## Search over pressure for a target lattice parameter b of Ba2LaTaO6 (C2/m)

At which pressure does the lattice parameter b of Ba2LaTaO6 (C2/m) reach 5.912 Å, within 0.008 Å? r2SCAN+D3(BJ)+SOC calculations in the unnamed plane-wave code are used to find out. The accessible settings are limited to 0, 2.5, 5 and 10 GPa.

At 0 GPa, the first calculation yields 6.073 Å. Because pressure usually shortens the lattice parameters, a value that is too high points to 2.5 GPa as the next setting. That run gives 6.030 Å.

A straight line through the two latest results crosses the target at roughly 9.4 GPa. With 10 GPa as the nearest available setting, the run gives 5.913 Å. With the result this close to 5.912 Å, within the tolerance, no further runs are needed. The search took three runs.

Below is a list of all runs, from first to last.

| pressure (GPa) | b (Å) |
|---|---|
| 0 | 6.073 |
| 2.5 | 6.030 |
| 10 | 5.913 |